A crystal is sought among 10 crystals of space group Pmmm whose shear modulus lies within 4.0 GPa of 131.8 GPa. The candidates are calculated in turn with PBE, run in VASP. Earlier calculations have already determined the volume per atom of each candidate. These values are listed here.

| candidate | volume per atom (Å³) |
|---|---|
| CoNiPt2 | 13.4 |
| ZrGeO4 | 11.6 |
| ZrAlB4 | 9.4 |
| VCoSi2 | 11.8 |
| TiZnNi2 | 12.9 |
| K3NaH4 | 20.9 |
| ZnNi2Re | 12.6 |
| Co2PdPt | 13.4 |
| CsCdI2Cl | 39.2 |
| Hf2SiSnO8 | 11.6 |

For crystals of space group Pmmm, earlier results suggest that a larger volume per atom usually comes with a lower shear modulus, so the choice follows that trend. The calculation for Hf2SiSnO8, the first candidate, gives a shear modulus of 97.7 GPa. The value is too low. Moving to a smaller volume per atom, we calculate ZrAlB4, whose volume per atom is 9.4 Å³, and obtain 134.1 GPa. Its result lies within the tolerance, so this is the crystal that was looked for.